**Looking through point defects in crystals that contain zinc for a target change in volume per atom**

Here is how I searched the 8 point defects in crystals that contain zinc for one with a change in volume per atom of -0.47 %, to within 0.06 %. Each change in volume per atom was calculated separately with PBEsol+D3(BJ) in SIESTA 5.4.2.

For each candidate, the distance to the site's neighbours is known from earlier calculations. Here they are:

```
candidate    crystal structure                                               defect  mean distance to neighbours (Å)
Zn8SeS7                   P3m1                                             4.17% Li                           2.3266
MgZnSn2O6                   R3                           Ga-doped, cell of 40 atoms                           1.9853
Zn5HgTe4Se2               P3m1                                             8.33% Sb                           2.5737
MgZnO2                   P-4m2                           Al-doped, cell of 32 atoms                           1.8063
MgZn4O5                     Cm                           Ga-doped, cell of 30 atoms                           1.8943
Zn3CdO4                   P3m1                                                25% N                           1.9647
ZnCdO2                    Pmm2        25% In, +1% biaxial strain in the (100) plane                           2.1428
CaZn2P2                   C2/m  12.5% Si, +1.5% biaxial strain in the (11-20) plane                           2.4200
```

Since earlier results for point defects in crystals that contain zinc show that a larger distance to the site's neighbours mostly comes with a smaller change in volume per atom, I let this guide the choice. I started with Ga-doped MgZnSn2O6, whose change in volume per atom came out at 0.63 %. Being too high, the result pointed to a crystal with a larger distance to the site's neighbours. That was CaZn2P2 with 12.5% Si, at 2.4200 Å, with a result of -0.46 %. This is therefore the crystal the search was meant to find, reached after two runs.